Finding the crystal among crystals that contain sodium with the wanted minimum direct gap

We have 11 crystals that contain sodium and want one whose minimum direct gap is 0.920 eV, give or take 0.100 eV. The minimum direct gap is calculated with PBE in VASP 6.6.1, one candidate at a time. All geometries come from an earlier relaxation with PBEsol.

For guidance we have the mean atomic mass of all candidates, as follows:

| candidate | structure | mean atomic mass (u) |
|---|---|---|
| Na3SbSe4 | I-43m | 63.33 |
| NaNb2CuO6 | R3 | 36.83 |
| NaLiTa2O6 | R32 | 48.78 |
| NaS | P6_3/mmc | 27.52 |
| NaLiIn4Ag2S8 | C2 | 60.09 |
| Na5LiS6 | Amm2 | 26.19 |
| K2Na3Cl5 | I4/mmm | 32.44 |
| Na4PbO4 | P-1 | 40.35 |
| Na2LiS3 | Amm2 | 24.85 |
| Na2Si2O5 | I4_1/a | 20.24 |
| Na2TiO3 | C2/c | 23.64 |

Previous calculations on crystals that contain sodium show a pattern: where the mean atomic mass is higher, the minimum direct gap is mostly smaller. This steers our choice.

1. Our first calculation, for NaLiIn4Ag2S8, gives 1.214 eV.
2. The result is above the target, so the next pick has a higher mean atomic mass. That is Na3SbSe4, with 63.33 u, and it gives 0.955 eV.

This is the one we were looking for, found after two runs.